## Searching crystals that contain lithium for a target formation energy

Using PBEsol in CP2K 2026.2, we calculate the formation energy of 10 crystals that contain lithium one by one until we find a value within 0.07 eV/atom of −0.51 eV/atom. For each candidate we already have the volume per atom from previous calculations, as listed here:

```
candidate         structure  volume per atom (Å³)
Li6WSnS8              P-42m                 27.26
Li2ZnSnS4                Pc                 21.44
KLiTa2O6                 C2                 13.64
NaLiTa2S6              Cmmm                 19.85
LiSbTe2               Fd-3m                 28.13
KLi2Sb              Heusler                 23.19
Li2GaPt               F-43m                 13.48
Li2AgSn             Heusler                 16.94
LiWO3      cubic perovskite                 11.40
LiGaO2               Pna2_1                 10.91
```

We rely on a trend seen earlier for crystals that contain lithium: where the volume per atom is larger, the formation energy is mostly higher as well. This helps decide which candidate comes next.

Run 1: Li6WSnS8, giving −0.83 eV/atom. That is below the target, so the next candidate should have a larger volume per atom: LiSbTe2, whose volume per atom is 28.13 Å³. It gives −0.46 eV/atom. This crystal falls within the tolerance of the target, so the search ends with it.